We look for a crystal with a shear modulus of 96.1 GPa, give or take 3.0 GPa, among 12 crystals that contain nitrogen. The shear modulus is computed for one candidate after another, with SevenNet-l3i5 in SevenNet. For each candidate, the formation energy from earlier calculations is as follows.

<table>
<tr><th>candidate</th><th>structure</th><th>formation energy (eV/atom)</th></tr>
<tr><td>Ti2NbN3</td><td>P-3m1</td><td>-1.4935</td></tr>
<tr><td>Nb2WCN2</td><td>Pm</td><td>-0.4887</td></tr>
<tr><td>In6As4PN</td><td>Pmm2</td><td>-0.1222</td></tr>
<tr><td>HfCrCN</td><td>R3m</td><td>-0.7071</td></tr>
<tr><td>Ti2VCN2</td><td>I4mm</td><td>-1.2574</td></tr>
<tr><td>TiNbVN3</td><td>Imm2</td><td>-1.2371</td></tr>
<tr><td>Ti4NbN5</td><td>C2/m</td><td>-1.6153</td></tr>
<tr><td>ZrTa2CN2</td><td>Cm</td><td>-0.8971</td></tr>
<tr><td>Cr2WMoN4</td><td>P3m1</td><td>-0.4424</td></tr>
<tr><td>ZrN</td><td>rock salt</td><td>-1.7183</td></tr>
<tr><td>Sc4In3N7</td><td>C2/m</td><td>-0.9802</td></tr>
<tr><td>Hf3Ge3N8</td><td>R-3m</td><td>-0.7481</td></tr>
</table>

For crystals that contain nitrogen, earlier calculations suggest that the formation energy and the shear modulus tend to move in opposite directions: a higher formation energy mostly means a lower shear modulus. That guides which candidate to try.

First up is In6As4PN, with a shear modulus of 24.5 GPa.

That is too low, so a crystal with a lower formation energy is next: TiNbVN3, whose formation energy is -1.2371 eV/atom. It gives 102.9 GPa.

Being too high, this points towards a higher formation energy. The candidate Sc4In3N7, with a formation energy of -0.9802 eV/atom, gives 100.4 GPa.

A straight line through the last two results puts the target at a formation energy of about -0.5383 eV/atom. Of the candidates left, Nb2WCN2 comes nearest (-0.4887 eV/atom), and it gives 76.5 GPa.

The linear estimate from the last two results is a formation energy of about -0.8918 eV/atom. We take ZrTa2CN2, at -0.8971 eV/atom the nearest one left, and get 96.2 GPa.

This is the crystal we were looking for, so the search stops here.